This section seeks the pressure for which Si7GeC6 (Cm) attains a volume per atom of 11.712 Å³, allowing a deviation of 0.030 Å³. The volume per atom is calculated with PET-OMAD-S using UPET. Runs were possible at 0, 2, 4 and 8 GPa only, and the discussion below is confined to these settings.

As a starting point, the calculation at 0 GPa gives 11.876 Å³. At 4 GPa, the calculation gives 11.578 Å³. This setting was selected because the preceding value was too high and because pressure lowers the volume per atom. A straight line through the last two results reaches the target at about 2.2 GPa. The nearest available setting is 2 GPa, which gives 11.721 Å³. The result agrees with the target of 11.712 Å³ to within the tolerance, so no further runs are required.